Finding a crystal with a target mean nearest-neighbour distance among crystals of space group Immm that contain silicon

The task is to find, among 12 crystals of space group Immm that contain silicon, a crystal with a mean nearest-neighbour distance of 2.57 Å within 0.03 Å. We calculate one candidate after another with SevenNet-0, using SevenNet 0.13.0.

The table below lists the known mean atomic mass of each candidate.

| candidate | mean atomic mass (u) |
|---|---|
| Ti3SiO8 | 24.97 |
| Si3GeO8 | 23.74 |
| ZrSi2SnO8 | 32.84 |
| SiGe2SnO8 | 35.00 |
| TiSi2SnO8 | 29.23 |
| HfSi2GeO8 | 36.27 |
| W2MoSi6 | 70.24 |
| Co2NiSi6 | 38.34 |
| VW3Si8 | 68.93 |
| SiGe3O8 | 31.16 |
| HfSi2SnO8 | 40.11 |
| CoNi2Si6 | 38.31 |

To choose the next candidate, I rely on earlier results for crystals of space group Immm that contain silicon: those with a higher mean atomic mass mostly have a larger mean nearest-neighbour distance. We start with SiGe2SnO8, whose mean nearest-neighbour distance comes out at 1.87 Å. The value falls short of the target. We therefore try VW3Si8, which has a higher mean atomic mass of 68.93 u, and obtain 2.59 Å. The search stops here, after two runs, because this crystal meets the target closely enough.